We look for the share of P replaced by As at which SnP (rock salt) has a bulk modulus of 70.1 GPa (to within 0.5 GPa), using PBE+D3(BJ) in CP2K. Runs can be performed at 0, 25, 50, 75 and 100 %, but not at any intermediate setting.

We start at 0 %, which gives 79.7 GPa. The first run used an end setting of the range and gave a value that is too high, so only settings on one side remain. We therefore continue with 25 %, which gives 77.1 GPa. Fitting a straight line to the last two runs gives about 92 %. Running at 100 %, the nearest setting, yields 70.1 GPa. The result falls within the tolerance, and no further runs are needed.